Value of the pressure for a chosen volume per atom in Si (Cmcm)

For Si (Cmcm), the pressure is sought at which the volume per atom comes to 20.2 Å³ within 0.1 Å³. The runs use PBE in VASP. Calculations are available only at the following settings: 0, 2, 4, 6 and 8 GPa.

The first run, at 6 GPa, gives 20.5 Å³. It is known that pressure lowers the volume per atom. As the value is too high, the search moves to 8 GPa and obtains 20.2 Å³. The value falls inside the tolerance around the target, 20.2 Å³, and the search ends.